Aim: find the biaxial strain in the (110) plane at which AlP (zinc blende) has a minimum optical phonon frequency of 427.6 cm⁻¹ (tolerance 1.0 cm⁻¹). Method: WC, run in GPAW 26.7.0. Possible settings for the runs: -1.6, -0.8, +0.8 and +1.6 % only.

At -0.8 % the result is 439.1 cm⁻¹. That is above the target. With only one point the direction is unclear, so a second run at -1.6 %, giving 443.5 cm⁻¹.

The last two runs, joined by a straight line, meet the target at roughly +1.29 %. Using +1.6 %, the nearest available, gives 418.7 cm⁻¹. From a linear estimate the target lies at about +0.45 %. The run at +0.8 %, as near as is available, gives 426.9 cm⁻¹. This is close enough to 427.6 cm⁻¹, so the search ends here, after four runs.